### Finding the biaxial strain in the (001) plane that gives ZrTi2Pb3O9 (P4mm) a chosen mean nearest-neighbour distance

The goal is the biaxial strain in the (001) plane at which ZrTi2Pb3O9 (P4mm) has a mean nearest-neighbour distance of 2.0403 Å, to within 0.0020 Å. Each run uses PBEsol in VASP. Calculations can be done for -1, 0, +1 and +2 % and for no other setting.

At 0 %, the result is 2.0438 Å.

Current value: too high. Because stretching a crystal usually moves its atoms apart, we move to -1 %. Result: 2.0348 Å.

Between -1 % and 0 % there is no further setting to try. Their results enclose 2.0403 Å but lie outside the tolerance. 0 % comes closest, with 2.0438 Å. Interpolating gives roughly -0.4 %.